Here, LDA calculations in SIESTA 5.4.2 locate the shear strain between [1-100] and [0001] that gives In2O3 (R-3c) a mean nearest-neighbour distance of 2.1249 Å to within 0.0005 Å. Only the settings 0, +1.5, +3 and +4.5 % are available for this search.

Starting at +3 %, the calculation gives 2.1186 Å. Too low so far. Since one run cannot show the direction, the search tries 0 % next, which gives 2.1249 Å. The value falls within the tolerance of the target, which ends the search.